Using PBEsol in GPAW, I compute the substitution energy of one candidate after another among 8 sulfur-doped crystals that contain selenium until one is at −0.19 eV to within 0.01 eV. The change in volume per atom for every candidate is known from previous runs. Here they are:

\begin{tabular}{lrrr}
\hline
candidate & crystal structure & defect & change in volume (\%) \\
\hline
Na3AsSe3 & P2\_13 & S-doped, cell of 28 atoms & -0.82 \\
K3BaSe2Cl & P4/mmm & S-doped, cell of 28 atoms & -0.20 \\
Cu2ZnSnSe4 & I-42m & S-doped, cell of 32 atoms & -0.93 \\
Na6ZnSe4 & P6\_3mc & S-doped, cell of 44 atoms & -0.65 \\
NaInSe2 & R-3m & S-doped, cell of 28 atoms & -0.92 \\
Ge2SnTe2Se & P3m1 & S-doped, cell of 24 atoms & -0.76 \\
Sc2Ge3Te3Se3 & C2/m & S-doped, cell of 33 atoms & -0.69 \\
ZnCd3Se4 & P-43m & S-doped, cell of 32 atoms & -0.84 \\
\hline
\end{tabular}

Among sulfur-doped crystals that contain selenium, a larger change in volume per atom has mostly gone with a higher substitution energy in earlier results, so I let that guide the choice.

First run: S-doped Ge2SnTe2Se, with a substitution energy of 0.00 eV. The result is above the target, so I picked S-doped Na3AsSe3, with a smaller change in volume per atom of −0.82 %. Result: −0.19 eV. Close enough to −0.19 eV. This is the one.